This section searches 15 crystals that contain iron for a crystal with a density of 11.12 g/cm³, to within 0.30 g/cm³. Each candidate in turn is calculated in VASP with PBE.

The following table gives the mean atomic mass, known already, for all candidates.

```
candidate    structure  mean atomic mass (u)
MnFeB2            Amm2                 33.10
AlFe6PN2         I-42m                 42.10
FeCu2Sn           Amm2                 75.41
CrFe3O6             R3                 31.55
FeCo7             Pmm2                 58.55
Fe3Co2Rh          Pmma                 64.72
MnFe3Pt4        I4/mmm                125.35
CrFeS2           P-3m1                 42.99
Fe2CoNi4Pd        C2/m                 63.98
Fe2Ni3Pd2Ir       Pmm2                 86.60
MnFeNi5Pt         Imma                 74.92
ZnFeNi2           Pmmm                 59.65
LaFeNO          P4/nmm                 56.19
Fe3Pt2          I4/mmm                111.54
GaFe2P            P2_1                 53.10
```

In the search that follows, one guide is the trend seen earlier for crystals that contain iron: where the mean atomic mass is higher, the density is mostly higher as well. The first candidate is AlFe6PN2, whose density comes out at 6.86 g/cm³. Since the value falls short of the target, the search moves to Fe2Ni3Pd2Ir, whose mean atomic mass of 86.60 u is higher. Its result is 11.16 g/cm³. With this result inside the tolerance, the search among the crystals stops here.